Search over the uniaxial strain along z for a specified volume per atom in Ag (fcc)

Target: a volume per atom of 16.49 Å³ for Ag (fcc), within 0.03 Å³. The setting varied is uniaxial strain along z, and each run is carried out with PBEsol in the unnamed plane-wave code. Runs are possible at -3, -2.5, -2, -1.5, -1, -0.5, 0, +0.5, +1, +1.5, +2, +2.5 and +3 % and at no other setting.

We start at 0 %, which gives 16.65 Å³. Because stretching a crystal usually gives it more volume and the current value is too high, the workflow selects −3 % as the next setting. It returns 16.15 Å³. The last two runs, joined by a straight line, point to about −0.96 %. Running at the nearest available setting, −1 %, gives 16.49 Å³. That is within the tolerance of the target value, and no further runs are needed.